The problem is to find the pressure at which the lattice parameter c of HfSi2GeO8 (Imm2) reaches 5.768 Å, within 0.004 Å. Calculations with PBEsol in VASP 6.6.1 are used to answer it. Calculations are available only at the following settings: 0, 5, 10 and 20 GPa.

A first calculation at 0 GPa gives a value of 5.788 Å.

Because pressure usually shortens the lattice parameters, a result that is too high tells us on which side of the current setting to look. The next run uses 10 GPa and yields 5.747 Å.

Drawing a straight line through the two most recent points, we expect the target at roughly 4.9 GPa. The closest setting we can use is 5 GPa. It gives 5.767 Å.

This lies within the tolerance of the target, and the search ends here after three runs.